Using PBE+D3(BJ) in GPAW, the band gap of 12 sheets that contain gallium is calculated one candidate at a time until one lies within 0.090 eV of 3.937 eV. Values of the mean nearest-neighbour distance for all candidates were available from earlier calculations and are collected below.

```
candidate                  form  mean nearest-neighbour distance (Å)
Ga2Te2ICl              4 layers                                 2.48
GaIn2Te4               2 layers                                 2.78
GaTeCl             single layer                                 2.36
AlGaCl6            single layer                                 2.34
GaIn3Te4               2 layers                                 2.73
GaSe       parallel, Se over Ga                                 2.47
Ga6TeSe5               2 layers                                 2.48
GaInTe2                3 layers                                 2.69
Ga3InSe4               2 layers                                 2.50
Ga8Se5S3               2 layers                                 2.41
Ga8Se7S                2 layers                                 2.45
YGaSe3                 2 layers                                 2.54
```

The choice is guided by earlier results for sheets that contain gallium, in which a larger mean nearest-neighbour distance mostly coincides with a smaller band gap.

A first calculation for Ga8Se5S3 gives 1.683 eV.

This lies below the target. With its smaller mean nearest-neighbour distance of 2.34 Å, AlGaCl6 is calculated next and gives 3.913 eV.

At 3.913 eV, the result for AlGaCl6 satisfies the target of 3.937 eV. In total, two runs were made.